The goal is a density of states near the Fermi level of 1.097 states/eV per atom for MnFeNiPt (R3m), with a tolerance of 0.005 states/eV per atom. We vary the thickness of a film with (11-20) faces and calculate each case with PBEsol in SIESTA. The available settings are limited to 4, 5.3, 6.7 and 8 Å. Other settings cannot be computed.

The search begins at 8 Å, and this run gives 1.065 states/eV per atom.

The opening run, at one extreme of the settings, fell short of the target. Because of this, only settings on one side are left. We try 6.7 Å next and obtain 1.099 states/eV per atom.

This meets the target of 1.097 states/eV per atom within the tolerance. The search took two runs.